Target: a volume per atom of 26.59 Å³, within 1.00 Å³, among 11 crystals that contain hydrogen. Candidates are calculated sequentially with PBE in the unnamed plane-wave code. For all candidates, the mean atomic mass is available in advance:

<table>
<tr><th>candidate</th><th>structure</th><th>mean atomic mass (u)</th></tr>
<tr><td>BaTaH4</td><td>Pmm2</td><td>53.7</td></tr>
<tr><td>Be2H3</td><td>Fd-3m</td><td>4.2</td></tr>
<tr><td>Hf3H</td><td>Im-3m</td><td>134.1</td></tr>
<tr><td>HfH3Cl</td><td>Cmcm</td><td>43.4</td></tr>
<tr><td>Zr2H3</td><td>P-6m2</td><td>37.1</td></tr>
<tr><td>HfHCl3</td><td>Pc</td><td>57.2</td></tr>
<tr><td>LiSnH3</td><td>P6_3/mmc</td><td>25.7</td></tr>
<tr><td>CoSbH4</td><td>P4/mmm</td><td>30.8</td></tr>
<tr><td>Ba8H</td><td>F-43m</td><td>122.2</td></tr>
<tr><td>Bi3H2</td><td>R-3m</td><td>125.8</td></tr>
<tr><td>In3H</td><td>P6/mmm</td><td>86.4</td></tr>
</table>

The choice of candidate is guided by earlier results for crystals that contain hydrogen: in these, the mean atomic mass and volume per atom mostly rise together, so a higher mean atomic mass points to a larger volume per atom.

The first candidate is Be2H3, with a calculated volume per atom of 5.64 Å³.

The result lies below the target. We therefore move to a higher mean atomic mass and try BaTaH4 (53.7 u), which gives 11.16 Å³.

Too low. The next choice is In3H, whose mean atomic mass of 86.4 u is higher, and it yields 26.03 Å³.

As this falls within the tolerance, the search ends with this crystal after three runs.